### LiAlO2 (R-3m) and the biaxial strain in the (0001) plane needed for a target band gap

We look for the biaxial strain in the (0001) plane that brings the band gap of LiAlO2 (R-3m) to 6.951 eV, within 0.060 eV, using PBEsol calculations in FLEUR. We can compute the crystal only at -2.4, -1.2, 0, +1.2 and +2.4 %.

At 0 %, the calculation returns 6.363 eV.

That is too low, and one run does not show which way to go, so we try -2.4 %. It gives 6.923 eV. The value falls inside the tolerance around the target, which ends the search after two runs.